Mg3Zn2CdO6 (P3m1): the pressure that gives the wanted band gap

The aim is a band gap of 1.752 eV for Mg3Zn2CdO6 (P3m1), within 0.008 eV. The pressure required is searched for with PBEsol in the unnamed code. Calculations are available for 0, 2.5, 5 and 7.5 GPa only.

The search is started at 0 GPa, which gives 1.593 eV. The first run was made at the extreme setting and gave a value that is too low, so only settings on one side remain. The next run, at 2.5 GPa, gives 1.648 eV. A straight line through the last two runs reaches the target at about 7.2 GPa. The nearest available setting, 7.5 GPa, gives 1.752 eV. This result lies within the tolerance, so no further runs are made.